Which of 9 films that contain lithium has an ionisation energy of 5.517 eV, within 0.100 eV? We calculate the ionisation energy with PBE in VASP 6.6.1, one candidate at a time.

For each candidate, the band gap is already known from earlier calculations. The values are collected in the following table.

| candidate | crystal structure | film | band gap (eV) |
|---|---|---|---|
| LiGaS2(11-20) | R3m | 7.2 Å | 2.976 |
| BaLi2Si(100) | Pmmn | 4.7 Å | 0.150 |
| KLi2PS4(100) | I-42m | 13.0 Å | 2.478 |
| Li2CrO3(010) | Cc | 8.4 Å | 0.150 |
| Li2TaSbO6(11-20) | R-3 | 5.2 Å | 2.475 |
| LiZnN(110) | – | 10 Å, Li at the surface | 0.537 |
| LiAg3Br4(010) | C2/m | 10.2 Å | 1.317 |
| LiInTe2(11-20) | P3m1 | 9.2 Å | 1.105 |
| LiAlS2(11-20) | R3m | 5.7 Å | 2.059 |

Among films that contain lithium, a larger band gap usually goes with a higher ionisation energy, according to earlier results. This helps us decide which candidate to try next.

We begin with Li2CrO3(010), which gives 4.921 eV.

We are too low, which points to a crystal with a larger band gap. With 0.537 eV, LiZnN(110) fits, and it gives 3.741 eV.

Here the rule of thumb did not hold, since LiZnN(110) moved the result away from the target. The band gap is only part of the picture, and the search continues. We are too low, which points to a crystal with a larger band gap. With 2.059 eV, LiAlS2(11-20) fits, and it gives 6.112 eV.

The value lies above the target, so we turn to LiAg3Br4(010), whose band gap of 1.317 eV is smaller. It comes out at 5.509 eV.

With that, this crystal meets the target of 5.517 eV, and no further candidates need checking.